Task: among 12 crystals of space group Pmmm, find one with a longitudinal speed of sound of 4.952 km/s, within 0.200 km/s. The longitudinal speed of sound is calculated one candidate at a time with PBEsol in VASP.

Candidates and their volume per atom, from earlier calculations:

| candidate | volume per atom (Å³) |
|---|---|
| TaCoRhRu | 13.429 |
| Y3ScIn2N6 | 13.306 |
| HfGeSn2O8 | 11.627 |
| FeNiPt2 | 13.109 |
| Sc3InN4 | 11.553 |
| NiCuPd4Sn2 | 14.841 |
| LiLaCdAs2 | 21.142 |
| Pb4Te3Se | 32.211 |
| Sc3GaN4 | 10.811 |
| Fe2PdPt | 13.290 |
| Sc3AlN4 | 10.553 |
| Ge4TeSe2S | 21.963 |

In earlier results on crystals of space group Pmmm, volumes per atom and longitudinal speeds of sound mostly move in opposite directions: a larger volume per atom, a lower longitudinal speed of sound. That guides the choice. First up: TaCoRhRu. Result: 5.964 km/s. Above target, so LiLaCdAs2 is chosen for its larger volume per atom of 21.142 Å³. It yields 4.196 km/s. The last result is below the target, so the search moves to a smaller volume per atom. NiCuPd4Sn2, with 14.841 Å³, gives 4.807 km/s. That matches 4.952 km/s within the tolerance, so this is the crystal.